Calculations with G0W0@PBE in ABINIT were used to find the biaxial strain in the (100) plane at which the minimum direct gap of PbTiO3 (P4mm) came to 3.930 eV, to within 0.008 eV. The geometries used here came from an earlier relaxation with PBEsol. Runs were available for 0, +1.2, +2.4 and +3.6 %, and only for these.

The search began at 0 %, which gave 3.802 eV.

The first run used a setting at one end of the range and gave a value that was too low. The search therefore moved to the only side left and tried +1.2 %, which gave 3.881 eV.

A straight line through the last two runs reached the target at about +1.9 %. The nearest available setting was +2.4 %, which gave 3.929 eV.

Since this met the target within the tolerance, the search was complete after three runs.